Search over pressure for a set density of CdPbSeS (R3m)

The question is which pressure brings the density of CdPbSeS (R3m) to 7.478 g/cm³, within 0.020 g/cm³. Calculations with PBEsol in VASP 6.6.1 answer it. The available settings are 0, 1, 2 and 4 GPa. No others can be run.

Run one is at 1 GPa. It gives 7.592 g/cm³.

So far the result is too high. Since pressure raises the density, the next setting is 0 GPa. It gave 7.485 g/cm³. The target is met at 0 GPa, with 7.485 g/cm³. In total, two runs were needed.